For Sr2H2BrCl (P4mm), we look for the pressure that brings the change in volume per atom to −13.621 %, within 0.700 %. Each setting is calculated with PBEsol, using SIESTA. Only the following settings can be run: 4, 8, 12 and 16 GPa.

A first calculation at 16 GPa gives −21.211 %. Next run: 12 GPa, which gives −17.753 %. It was chosen because the first run used a setting at one end of the range and gave too low a value, so all remaining candidates lie on one side. Drawing a straight line through the last two points puts the target near 7.2 GPa. We run at 8 GPa, the closest setting, and get −13.475 %. This is within the tolerance, so the search stops here.